In this part we want to find the pressure at which the lattice parameter a of ZnGeN2 (R3m) reaches 3.1694 Å, within 0.0030 Å. To answer this we ran calculations with PBEsol in GPAW. The calculations could be done at 0, 3, 6 and 12 GPa only.

The run at 0 GPa comes out at 3.1863 Å.

So far the value is too high. We know that pressure usually shortens the lattice parameters, so the next step was 6 GPa, which gave 3.1513 Å.

Drawing a straight line through the last two results puts the target near 2.9 GPa, so we ran the closest available setting, 3 GPa, and got 3.1682 Å.

This is close enough to 3.1694 Å, and we are done after three runs.